Target for this search: a band gap of 8.4 eV, within 0.2 eV, among 12 crystals that contain oxygen. Candidates are calculated in turn with r2SCAN in VASP 6.6.1. Listed here is mean nearest-neighbour distance for the candidates, as found in earlier calculations.

| candidate | structure | mean nearest-neighbour distance (Å) |
|---|---|---|
| SrGe2PbO6 | Fm-3m | 2.0724 |
| ZrSiO4 | P-3m1 | 1.7444 |
| BeO | wurtzite | 1.6448 |
| Ba2TaRuO6 | Fm-3m | 2.1774 |
| BaCaScNbO6 | R3 | 2.1145 |
| NaLaHfTiO6 | F-43m | 2.1224 |
| ZrHf5O2 | C2 | 2.2364 |
| SrTa2Bi2O9 | I4/mmm | 2.1071 |
| TaSeO | Cmmm | 2.2276 |
| SrCaNb2O6 | I-42m | 2.1338 |
| NbVBi2O8 | I-4m2 | 1.8830 |
| CuSn2O3 | Cmm2 | 2.0293 |

Guiding the choice is a rule from earlier results for crystals that contain oxygen: as mean nearest-neighbour distance rises, band gap mostly falls.

1. Starting with BaCaScNbO6, the calculation gives 3.7 eV.
2. Too low. Next is ZrSiO4, whose mean nearest-neighbour distance of 1.7444 Å is smaller, with a result of 4.3 eV.
3. The value lies below the target. A candidate with a smaller mean nearest-neighbour distance is needed. BeO, at 1.6448 Å, gives 8.5 eV.

That matches 8.4 eV closely enough, so the search stops after three runs.